The aim of this part of the work was to locate the share of In replaced by Al for which the volume per atom of In2O3 (R-3c) equals 12.71 Å³ within a tolerance of 0.20 Å³. The calculations were carried out with PBEsol in VASP 6.6.1. Since runs are possible only at 0, 25, 50, 75 and 100 %, the answer is restricted to these values.

The search started from 50 %, which gives a value of 10.21 Å³. This value is too low, and since a single run does not show in which direction to proceed, a second calculation was performed at 100 %, giving 8.56 Å³.

As the last step went in the wrong direction, we turned to the other side and calculated at 0 %, which gives 12.79 Å³. The result is thus within the tolerance, and the search concluded after three runs in total. Interpolation between the existing runs indicates that exactly 12.71 Å³ corresponds to a setting of about 1.6 %.